The question was which of 9 crystals that contain silicon had a minimum direct gap of 0.596 eV, within 0.100 eV. I calculated the minimum direct gap for one candidate at a time with PBEsol in VASP 6.6.1. Earlier calculations had given the formation energy for every candidate, listed below.

| candidate | formation energy (eV/atom) |
|---|---|
| ScCuSi2O6 (C2/c) | -2.6008 |
| HfTi2SiO8 (P2/m) | -3.1105 |
| Si3SnO8 (R3m) | -2.4099 |
| Si3Ge5 (Cm) | 0.0240 |
| Ru2Si3 (P-4c2) | -0.6724 |
| LaYSiGeO7 (P1) | -2.9937 |
| SiGeO4 (Pmmm) | -2.2656 |
| SiGe7 (Cm) | 0.0040 |
| SiGeP2O (P2_1) | -0.6053 |

I relied on a trend seen in earlier results for crystals that contain silicon: a higher formation energy mostly came with a smaller minimum direct gap.

First I calculated LaYSiGeO7. Its minimum direct gap was 4.328 eV.

The result was above the target, so the next candidate needed a higher formation energy. I chose Si3Ge5 (0.0240 eV/atom), which gave 0.536 eV.

That was within the tolerance of the target, so this crystal was the one I was looking for.